# Finding the strain along [0001] under uniaxial stress that brings Ga5InAs6 (P3m1) to a chosen mean nearest-neighbour distance

At which strain along [0001] under uniaxial stress does the mean nearest-neighbour distance of Ga5InAs6 (P3m1) reach 2.4803 Å, within 0.0010 Å? Calculations with GFN1-xTB in tblite answer this. We can compute the crystal only at -3, -2, -1 and 0 %.

A first calculation at 0 % yields 2.4907 Å. The current value is too high. It is known that stretching a crystal usually moves its atoms apart, so the search shifts to −1 % and finds 2.4809 Å. That is within the tolerance, so the search stops here.